## Memo: which of the crystals that contain indium meets the wanted transverse speed of sound

This memo covers a search through 10 crystals that contain indium for a transverse speed of sound of 1.27 km/s, with a tolerance of 0.09 km/s. I run MACE-MPA-0 calculations in MACE on one candidate at a time. The table below lists the mean nearest-neighbour distance of each candidate from earlier calculations.

<table>
<tr><th>candidate</th><th>mean nearest-neighbour distance (Å)</th></tr>
<tr><td>Sc2AlInO6 (P-6m2)</td><td>2.02</td></tr>
<tr><td>GaInS3 (R32)</td><td>2.50</td></tr>
<tr><td>InPb2N (P6_3/mmc)</td><td>2.78</td></tr>
<tr><td>Ga3InSb4 (P-43m)</td><td>2.72</td></tr>
<tr><td>Al2In3As3P2 (R3m)</td><td>2.51</td></tr>
<tr><td>AlGa2In2Sb3As2 (Cm)</td><td>2.59</td></tr>
<tr><td>ScIn2N3 (P-3m1)</td><td>2.31</td></tr>
<tr><td>Y2AlInN4 (P-4m2)</td><td>2.14</td></tr>
<tr><td>InNi2Sn (Heusler)</td><td>2.74</td></tr>
<tr><td>In2Ni3Sb (P6/mmm)</td><td>2.64</td></tr>
</table>

Earlier results for crystals that contain indium show that those with a larger mean nearest-neighbour distance mostly have a lower transverse speed of sound. This relation guides the choice among the candidates.

First run: ScIn2N3, giving 3.66 km/s. The value lies above the target, which points to a larger mean nearest-neighbour distance. The next candidate is InPb2N, with 2.78 Å, and it yields 1.07 km/s. From the last two runs, a straight line reaches the target at a mean nearest-neighbour distance of about 2.74 Å. I took InNi2Sn (2.74 Å), the nearest one left, and got 1.30 km/s. I stopped after three runs, since InNi2Sn gives 1.30 km/s and so meets the target.